Which of 11 crystals of two elements has a density of 4.853 g/cm³, within 0.100 g/cm³? The density is calculated for one candidate at a time, with vdW-DF in VASP 6.6.1. The table below gives the known mean atomic mass of each candidate.

```json
[
  {"candidate": "GaP", "structure": "wurtzite", "mean atomic mass (u)": 50},
  {"candidate": "SiC", "structure": "P6_3mc", "mean atomic mass (u)": 20},
  {"candidate": "TaF3", "structure": "ReO3 type", "mean atomic mass (u)": 59},
  {"candidate": "GaP", "structure": "zinc blende", "mean atomic mass (u)": 50},
  {"candidate": "HgS", "structure": "zinc blende", "mean atomic mass (u)": 116},
  {"candidate": "InAs", "structure": "wurtzite", "mean atomic mass (u)": 95},
  {"candidate": "TiO", "structure": "WC type", "mean atomic mass (u)": 32},
  {"candidate": "GaAs", "structure": "zinc blende", "mean atomic mass (u)": 72},
  {"candidate": "PbSe", "structure": "rock salt", "mean atomic mass (u)": 143},
  {"candidate": "SnS2", "structure": "CdI2 type", "mean atomic mass (u)": 61},
  {"candidate": "BAs", "structure": "zinc blende", "mean atomic mass (u)": 43}
]
```

For crystals of two elements, those with a higher mean atomic mass mostly have a higher density. This guides the choice.

Start with TaF3. The result is 5.448 g/cm³. Above the target. The next candidate, BAs, has a lower mean atomic mass of 43 u. It gives 4.919 g/cm³. This crystal matches the target. The search ends.